We searched 11 crystals of space group P3m1 for one with a minimum direct gap of 1.217 eV (within 0.090 eV). Candidates were calculated one after another with r2SCAN in VASP. The volume per atom of each candidate was already known from earlier calculations and is listed below.

| candidate | volume per atom (Å³) |
|---|---|
| Y2AlGaN4 | 14.45 |
| Y3ScO6 | 12.93 |
| AlGa3In2P6 | 22.08 |
| Zn5SnTe6 | 30.82 |
| AlInSbAs | 28.75 |
| Zn4SiGeO8 | 10.96 |
| Mg2TeSe | 29.79 |
| HgCdTe2 | 35.45 |
| MgCd3TeSe3 | 29.96 |
| CdS | 25.46 |
| HgPb2Te2S | 39.20 |

Among crystals of space group P3m1, a larger volume per atom had mostly gone with a smaller minimum direct gap in earlier results, and we chose candidates accordingly. We started with Y2AlGaN4, which gave 2.178 eV. This was too high, so a crystal with a larger volume per atom came next: AlGa3In2P6, whose volume per atom is 22.08 Å³. It gave 1.161 eV. This crystal met 1.217 eV, which ended the search after two runs.